Calculations at the PBEsol level in VASP were used to locate the biaxial strain in the (001) plane at which MgGeO3 (C2/m) attains a mean nearest-neighbour distance of 1.802 Å, to within 0.001 Å. Runs can be carried out only at -2, -1, 0, +1 and +2 %, with no intermediate settings.

The search starts at 0 % with a result of 1.805 Å. It is known that stretching a crystal usually moves its atoms apart. As the value reached so far is too high, the search moves to the side this points to, where -2 % gives 1.799 Å. A straight line through the last two runs reaches the target at about -1.0 %. The nearest available setting is -1 %, which gives 1.802 Å. The value is within the tolerance, which ends the search.